For Sr2SiCN4 (C2/m), the task is to find the biaxial strain in the (001) plane at which the minimum direct gap equals 1.482 eV to within 0.020 eV. The runs below are PBEsol calculations done in Quantum ESPRESSO 7.5. Keep in mind that the settings are fixed in advance. Only -2.4, -1.6, -0.8 and 0 % can be used.

A first calculation at 0 % yields 1.673 eV. The first run used a setting at one end of the range, and its value came out too high. Only settings on one side remain, so the next run uses -0.8 %. It gives 1.584 eV. The last two runs define a straight line, which crosses the target at about -1.72 %. At -1.6 %, the nearest available setting, the result is 1.479 eV. Since this is close enough to 1.482 eV, the search is complete.